Find the biaxial strain in the (001) plane at which Na4BrCl3 (Pm-3m) has a band gap of 4.58 eV, within 0.01 eV. The runs use PBEsol in FLEUR MaX-R8.1. Runs are possible only at 0, +1.5, +3 and +4.5 %.

Start at 0 %: the result is 4.74 eV.

Result of the first run: too high, at the end of the range. Hence the search continues on the one remaining side, with +3 %, which gives 4.57 eV.

This lies within the tolerance, so the search ends after two runs.

An interpolation between the runs gives about +2.82 % for exactly 4.58 eV.